## Which biaxial strain in the (001) plane brings La4ZnAs4O (P-43m) to the target volume per atom?

At which biaxial strain in the (001) plane does the volume per atom of La4ZnAs4O (P-43m) come to 23.64 Å³, within 0.09 Å³? We answer this with PBEsol calculations in VASP 6.6.1. We can only run the calculation at -3, -1.5, 0, +1.5 and +3 %.

We start at 0 %, which gives 24.45 Å³.

The value so far is too high. Since stretching a crystal usually gives it more volume, the next setting to try is −3 %, which gave 23.60 Å³.

This is close enough to the target of 23.64 Å³, and the search ends after two runs.

If we interpolate between the runs, the value of exactly 23.64 Å³ lies at about −2.86 %.